**Which of the crystals that contain cobalt meets a set density**

We search 9 crystals that contain cobalt for one with a density of 12.9 g/cm³, within 0.2 g/cm³, computing candidates one by one with PBE in the unnamed code.

The table below lists the mean atomic mass of each candidate, which is already known.

| candidate | mean atomic mass (u) |
|---|---|
| ZrCoP2 (P4/nmm) | 53 |
| Co3W (P6_3/mmc) | 90 |
| Fe2Co3Ni2 (I4mm) | 58 |
| MnCoO3 (R3c) | 32 |
| MnCo (CsCl type) | 57 |
| GaCo (CsCl type) | 64 |
| NbCo3Ru3Mo (Pm) | 84 |
| MnCo (R-3m) | 57 |
| MnFeCoNi2 (Pm) | 57 |

For crystals that contain cobalt, earlier results mostly pair a higher mean atomic mass with a higher density. Candidates are picked with this in mind.

The first candidate is NbCo3Ru3Mo, with a density of 10.5 g/cm³.

Too low. Moving to a higher mean atomic mass, we try Co3W (90 u) and get 12.9 g/cm³.

Here the search ends, since this is the crystal that was looked for.